# Looking for a target maximum zone-centre phonon frequency without LO shift among crystals of space group Cc

We are looking for a crystal among 12 crystals of space group Cc with a maximum zone-centre phonon frequency without LO shift of 416.5 cm⁻¹, give or take 20.0 cm⁻¹. Each candidate is calculated in turn with PET-OMat-S in UPET.

The table below lists the volume per atom for each candidate, as found in earlier calculations.

| candidate | volume per atom (Å³) |
|---|---|
| AlAgSeS | 23.35 |
| WSnO5 | 12.64 |
| AlTlAsP | 25.64 |
| YMg2VO6 | 12.83 |
| Ga2S3 | 22.92 |
| MgMnZnN3 | 11.76 |
| In2S3 | 27.93 |
| BaPI | 37.21 |
| BeCd2Se3 | 24.90 |
| ZrHfSi3 | 16.54 |
| Al2S3 | 22.50 |
| RuWN2 | 10.61 |

Earlier results for crystals of space group Cc show that those with a larger volume per atom mostly have a lower maximum zone-centre phonon frequency without LO shift. We use that to pick the next candidate.

Starting with BeCd2Se3, we get 451.3 cm⁻¹. That is too high, so we pick a crystal with a larger volume per atom next: AlTlAsP, whose volume per atom is 25.64 Å³. It gives 417.0 cm⁻¹. So this crystal matches within the tolerance, and the search stops here.